I looked for the pressure at which the density of In4Ni7Au (P-6m2) reaches 10.665 g/cm³, within 0.050 g/cm³, by calculating it with PBEsol in Quantum ESPRESSO. Only 0, 4, 8, 12 and 16 GPa can be used as settings.

A first run at 8 GPa results in 10.892 g/cm³.

At this point the result was too high. It is known that pressure raises the density, so the next run used 4 GPa and gave 10.652 g/cm³. The value is within the tolerance, so the search was complete after two runs.